I search 15 crystals that contain tin for a density of 5.43 g/cm³, within 0.30 g/cm³, calculating each candidate in turn with r2SCAN-L in VASP.

For every candidate, the mean atomic mass is known in advance and given below.

```
candidate	structure	mean atomic mass (u)
SiGeSn2O8	I-4m2	38.8
MgSnAsP	R3m	62.2
Ag3Sn	Imm2	110.6
SrSnSe3	cubic perovskite	88.6
IrSn	P6/mmm	155.5
SiSn3O8	P3	42.7
Ag3Sn	Fm-3m	110.6
SnSiO4	P6_3	35.1
AuSn	NiAs type	157.8
Nb3Sn	Pm-3n	99.4
Cu2Sn3	P-3m1	96.6
SnO2	P6_322	50.2
Y3Mg2Sn	P-3m1	72.3
CdAg2SnSe4	I-42m	95.3
Pd3Sn	Fm-3m	109.5
```

Among crystals that contain tin, a higher mean atomic mass has mostly gone with a higher density in earlier results, and this guides my choice.

I start with SrSnSe3, which gives 4.98 g/cm³. Too low, so I move to a higher mean atomic mass and pick CdAg2SnSe4 (95.3 u). The result is 5.55 g/cm³. The result lies within the tolerance, so this crystal is the one sought.